## Identifying a crystal with a prescribed formation energy among crystals that contain cobalt

We searched among 15 crystals that contain cobalt for one with a formation energy of 0.200 eV/atom, within 0.050 eV/atom, calculating the formation energy with PBEsol in VASP for one candidate at a time. The candidates and their mean nearest-neighbour distance, taken from earlier calculations, are summarised in the following table.

| candidate | structure | mean nearest-neighbour distance (Å) |
|---|---|---|
| In2CoAu | P3m1 | 2.6799 |
| TiVMnCo | P4mm | 2.4764 |
| Al5CoW2 | P4/mmm | 2.6418 |
| CoSn | R-3m | 2.6073 |
| CoCu2Ag3Sn2 | R3m | 2.6879 |
| ZnCoPt2O4 | P2/m | 1.9183 |
| Co3Pd | Cu3Au type | 2.5389 |
| Mn3Ga2Co3 | P-4m2 | 2.5070 |
| FeCo2Pt | Pmm2 | 2.5058 |
| EuCo2P2 | I4/mmm | 2.3687 |
| Fe4Co2SiGe | P-4m2 | 2.4089 |
| TaCoSn2O6 | Fm-3m | 2.0689 |
| TiVCo6N2 | Fm-3m | 2.0105 |
| Fe5Co3Pt2 | P4/mmm | 2.4841 |
| ZrCoNiSi2 | I-4m2 | 2.3649 |

Earlier results for crystals that contain cobalt link a larger mean nearest-neighbour distance to a higher formation energy in most cases, and this tendency served as a guide in choosing among them.

For the first candidate, Mn3Ga2Co3, we obtain a formation energy of -0.074 eV/atom. The value falls short of the target, and we therefore selected Al5CoW2, whose mean nearest-neighbour distance of 2.6418 Å is larger. Its calculation gives -0.098 eV/atom. The result for Al5CoW2 did not follow the expected trend and moved away from the target, a reminder that the mean nearest-neighbour distance is not all that matters. The search went on from there. As the value lies below the target, the search continued with CoCu2Ag3Sn2, which has a larger mean nearest-neighbour distance of 2.6879 Å and gives 0.180 eV/atom. Its value matches the target of 0.200 eV/atom within the tolerance, so this is the crystal that was sought.